Among 12 crystals that contain scandium, we look for one with a density of 3.62 g/cm³, to within 0.09 g/cm³. Calculations use SevenNet-0 in SevenNet, one candidate per run.

The mean atomic mass of each candidate is already known and listed below:

| candidate | mean atomic mass (u) |
|---|---|
| Rb2ScInF6 (Fm-3m) | 44 |
| LuScSi2O7 (C2/m) | 35 |
| ScGaAu2S4 (P-3m1) | 80 |
| Sc9In2SnB3 (P-3m1) | 52 |
| Sc3C2Br (P-3m1) | 40 |
| Lu3ScS4 (Pm-3m) | 87 |
| ScFeS3 (cubic perovskite) | 39 |
| Sc3InN4 (R-3m) | 38 |
| ScAl3 (Cu3Au type) | 31 |
| Sc2InN3 (P-3m1) | 41 |
| Sc3AlInN5 (Cm) | 35 |
| LuScPCl (R3m) | 72 |

Earlier results for crystals that contain scandium show that those with a higher mean atomic mass mostly have a higher density. We use this to guide the choice.

Candidate one: ScGaAu2S4. Result: 5.89 g/cm³. That result is too high, so a crystal with a lower mean atomic mass comes next: Rb2ScInF6, whose mean atomic mass is 44 u. It gives 3.64 g/cm³. The value is within the tolerance, so the search ends with this crystal after two runs.